Target: a density of 8.669 g/cm³ for FeNi3 (Cu3Au type), within 0.010 g/cm³. The biaxial strain in the (001) plane is varied in PBE runs with Quantum ESPRESSO 7.5. We can run at -1, 0, +1 and +2 % only.

At +2 %, the first run gives 8.521 g/cm³. The value so far is too low. Since stretching a crystal usually lowers its density, the next run uses +1 %, which gives 8.589 g/cm³. From the last two runs, a straight line points to about −0.2 %. Running at the nearest setting, 0 %, gives 8.662 g/cm³. This is within tolerance of the target, so the search ends.